The question here is which share of Sb replaced by Bi brings the lattice parameter a of Sb (bcc) to 3.846 Å within 0.008 Å, and we address it with PET-OMat-S in UPET 0.3.1. Runs were possible at 0, 25, 50 and 75 % and at no other settings, which limits the question to these points.

We begin at 50 %, which yields 3.900 Å. The value is too high. Because one run cannot indicate the direction, a second one at 25 % is needed, and it gives 3.849 Å. The result falls within the tolerance, which ends the search after two runs.